At which strain along [0001] under uniaxial stress does the Fermi velocity of TiCu (WC type) come to 2.775 ×10⁵ m/s, within 0.010 ×10⁵ m/s? Calculations with r2SCAN in VASP are used to answer this. Calculations are available only at the following settings: -2.4, -1.6, -0.8 and 0 %.

Starting at 0 %, the result is 2.927 ×10⁵ m/s. With the first value too high at an end of the available range, all remaining settings lie on one side of it. Next comes −0.8 %, at which the result is 2.852 ×10⁵ m/s.

On a straight line through the two latest runs, the target falls at about −1.62 %. At −1.6 %, the nearest setting, the value is 2.768 ×10⁵ m/s. This is within the tolerance, and the search ends after three runs.